**Finding among crystals of space group P3m1 that contain sulfur a crystal with a given band gap**

To find which of 11 crystals of space group P3m1 that contain sulfur reaches a band gap of 3.32 eV within 0.10 eV, the candidates are calculated in turn with PBE0@PBE in GPAW. The crystal structures used here were relaxed beforehand with PBEsol.

Each candidate's mean atomic mass is already known. The table below lists these values.

```
candidate    mean atomic mass (u)
BeCd2S3                     55.00
Mg3CdS4                     39.20
Mg2Zn4Te3S3                 65.76
MgZn6HgS8                   54.60
ZnBeS2                      34.63
Zn3BeS4                     41.67
Zn2CdS3                     56.56
LiGaS2                      35.20
MgCd5Se4S2                  80.53
ZnCd3S4                     66.36
Zn3TeSeS                    72.46
```

For crystals of space group P3m1 that contain sulfur, earlier results indicate that the band gap is mostly smaller where the mean atomic mass is higher. The search uses this to decide which candidate to try.

1. The first calculation is for Zn3TeSeS. Its band gap comes out as 2.05 eV.
2. Since the value is too low, a candidate with a lower mean atomic mass is chosen next. This is BeCd2S3, whose mean atomic mass is 55.00 u, and its result is 3.30 eV.

The search is complete after two runs, because this crystal matches the target within the tolerance.